Finding a wanted longitudinal speed of sound among crystals of space group Aem2

Which of 11 crystals of space group Aem2 has a longitudinal speed of sound of 4.747 km/s, to within 0.080 km/s? We calculate the longitudinal speed of sound one candidate at a time with MACE-MPA-0 in MACE 0.3.16. Here are the mean nearest-neighbour distances of the candidates, from calculations done before.

| candidate | mean nearest-neighbour distance (Å) |
|---|---|
| ZnCdSn2Sb4 | 2.724 |
| MgSnSeC | 2.263 |
| ZnCu2GeTe4 | 2.612 |
| ZnCu2PbTe4 | 2.651 |
| ScAlGaBN4 | 1.752 |
| AlGa | 2.521 |
| La2TeSO2 | 2.424 |
| Mg2ZnHgTe3Se | 2.672 |
| CaCu2GeTe4 | 2.663 |
| TiZnCu2Te4 | 2.603 |
| In2CdTe2Se2 | 2.706 |

For crystals of space group Aem2, earlier results suggest that as the mean nearest-neighbour distance rises, the longitudinal speed of sound tends to fall. That helps in choosing which candidate to try.

Our first choice is ZnCu2PbTe4, with a result of 2.746 km/s. That falls short. A crystal with a smaller mean nearest-neighbour distance is next, namely MgSnSeC at 2.263 Å, giving 4.778 km/s. With 4.778 km/s, MgSnSeC meets the target of 4.747 km/s, after two runs.